Calculations with rVV10 in the unnamed plane-wave code are made for one candidate at a time to find which of 9 crystals of space group P4_2/nmc has a volume per atom of 40.9 Å³ to within 0.7 Å³.

Values of mean atomic mass, available for all candidates, are given in the following table.

```
candidate  mean atomic mass (u)
PbS2                      90.44
HgI2                     151.46
MgI2                      92.70
CdI2                     122.07
GeS2                      45.58
ZnI2                     106.39
ZrSe2                     83.06
SnS2                      60.94
SiS2                      30.74
```

Among crystals of space group P4_2/nmc, a higher mean atomic mass has mostly gone with a larger volume per atom in earlier results, and the search uses this to choose the next candidate. Run 1: SiS2, 21.2 Å³. The value falls short of the target. Next is CdI2, which has a higher mean atomic mass (122.07 u). Result: 41.0 Å³. That matches the target of 40.9 Å³, so this crystal is the one sought. The search is complete after two runs.